Nb (bcc): finding the right share of Nb replaced by In for a target volume per atom

What share of Nb replaced by In puts the volume per atom of Nb (bcc) at 18.61 Å³? Within 0.20 Å³ is good enough. We try settings one by one with PBE in ABINIT 10.8.3. Runs are possible at 0, 25, 50 and 75 %. That's the full list.

The first run is at 75 %, and it gives 22.92 Å³.
Too high at the extreme setting. So we can drop that end and look only the other way. 25 % is next. The result is 18.98 Å³.
Right direction, too small a step. Next is 0 %. Result: 18.17 Å³.
So the search ends without a match. The target is 18.61 Å³. It sits between 0 % and 25 %. There is no setting between those two. The best we have is 25 %, which gives 18.98 Å³. A linear estimate puts the target at about 14 %.